The question is at which share of As replaced by Sb the lattice parameter a of Al4As3P (Cm) reaches 13.6137 Å, within 0.0400 Å. Calculations with PBE in VASP answer it. The available runs are limited to 0, 33.3, 66.7 and 100 %.

A first run is made at 100 %. The result is 14.1646 Å. Too high a result at the end of the range leaves only one direction open. The first run gave such a result. The next run therefore uses 66.7 %. It yields 13.8491 Å.

A linear estimate from the last two runs puts the target near 42 %. The closest available setting is 33.3 %, which gives 13.5959 Å. This lies close enough to the target of 13.6137 Å. The search stops after three runs.